Among 13 crystals of three elements, we look for one whose Young's modulus equals 214.1 GPa within 10.0 GPa. VASP calculates the Young's modulus at the PBEsol level for one candidate at a time.

The table below lists the volume per atom of each candidate from earlier calculations.

| candidate | volume per atom (Å³) |
|---|---|
| CdSnSb2 (P3m1) | 34.40 |
| Ca3SbN (Pm-3m) | 22.27 |
| AlRu2Si (P4/mmm) | 12.60 |
| AlIn3Sb4 (P-4m2) | 33.21 |
| Nb2VB6 (R-3m) | 8.69 |
| YAgS2 (P3m1) | 22.28 |
| GaAl3As4 (P-4m2) | 22.88 |
| Mg4Te3Se (Pmm2) | 31.42 |
| InAlN2 (P4/mmm) | 10.72 |
| TaInPt (half-Heusler) | 19.78 |
| AgPd2Sn (P4/mmm) | 16.35 |
| InTlS2 (I4/mcm) | 24.76 |
| YTaO4 (Cmmm) | 13.14 |

Earlier results for crystals of three elements show that a larger volume per atom mostly goes with a lower Young's modulus. This guides the choice of the next candidate.

First, GaAl3As4 yields 101.8 GPa. That is too low, so the next candidate has a smaller volume per atom: AgPd2Sn, at 16.35 Å³. It gives 110.9 GPa. Below target. Next comes AlRu2Si, with a smaller volume per atom (12.60 Å³), and the result is 348.1 GPa. From the last two results, a linear estimate gives a volume per atom of about 14.72 Å³. The closest candidate left is YTaO4 (13.14 Å³), which gives 210.1 GPa. This crystal satisfies the target of 214.1 GPa within the tolerance, and the search closes after four runs.